We want the density of HfSn3O8 (P2/m) to come to 7.356 g/cm³, within 0.009 g/cm³, by changing the biaxial strain in the (001) plane. Calculations with PBEsol in VASP show when it does. Keep in mind that runs can be done at -1.2, 0, +1.2 and +2.4 % and nowhere in between.

A first run at 0 % gives 7.480 g/cm³. The value is too high. Since stretching a crystal usually lowers its density, the next setting to try is +1.2 %, which gives 7.419 g/cm³. Draw a straight line through the last two results: it hits the target near +2.4 %. The nearest setting we can use is +2.4 %, and it gives 7.361 g/cm³. That is close enough to 7.356 g/cm³, so we stop.